Using PBE in VASP 6.6.1, we calculate the density of one candidate at a time, looking among 15 crystals of space group P6/mmm for one that gives 7.6 g/cm³ within 0.2 g/cm³.

The table below gives the mean atomic mass of each candidate, which we know beforehand.

```
candidate  mean atomic mass (u)
Si5O                      26.07
LuPdO2                    78.35
TiSi6                     30.91
Sc3Ta                     78.95
Al3Pt                     69.01
BeCd2S3                   55.00
Ga2PN                     46.11
CuOs2                    148.00
BiN                      111.49
Ti6C                      42.74
Si5Ge2                    40.81
Ta2As5                   105.22
CaSc2                     43.33
Cs2RhC                    95.19
MgH4                       5.67
```

Among crystals of space group P6/mmm, earlier results show that the density is mostly higher when the mean atomic mass is higher. This guides our choice of candidate. The first candidate is TiSi6, and its density comes out as 3.0 g/cm³. The result is below the target. Following the rule of thumb, we move to a higher mean atomic mass and choose Sc3Ta (78.95 u), which gives 4.6 g/cm³. We are below the target, so we go to BiN, whose mean atomic mass of 111.49 u is higher. This gives 7.6 g/cm³. This is within the tolerance of the target, so this crystal is the one we were looking for.